The task: find among 10 films that contain zinc one whose electron affinity is 5.819 eV, within 0.080 eV. I worked through the candidates one at a time with LDA in CP2K 2026.2. Before these calculations, I had relaxed the crystal structures with PBEsol.

Before choosing, it helps to look at the band gap of the candidates, which earlier calculations have already supplied. The table below gathers them.

```
candidate           crystal structure                    film  band gap (eV)
Zn3Cd2Se2S3(11-20)                R3m                   4.0 Å            2.5
Zn3Hg2SeS4(11-20)                   –  8 Å, Se at the surface            1.5
Zn4SeS3(010)                       Cm                   5.8 Å            2.6
Zn2GaPN4(100)                     I-4                   8.9 Å            0.7
MgZnO2(11-20)                    P3m1                   9.8 Å            2.0
ZnGeO3(11-20)                     R-3                   7.5 Å            1.9
Mg4ZnO5(010)                     Immm                   8.4 Å            2.7
MgZnSe2(11-20)                    R3m                  12.2 Å            1.9
Zn2SeS(10-10)                  P6_3mc                   6.7 Å            1.7
Zn3Hg2TeS4(11-20)                   –  8 Å, Te at the surface            1.5
```

For films that contain zinc, earlier results show a clear tendency: a larger band gap mostly comes with a smaller electron affinity. I let this guide the choice.

The first candidate is MgZnSe2(11-20), and its electron affinity comes out as 4.038 eV. Since the value is too low, I chose Zn2GaPN4(100), with a band gap of 0.7 eV, which is smaller. The result is 5.803 eV. This crystal fits the target of 5.819 eV, and I stopped there after two runs.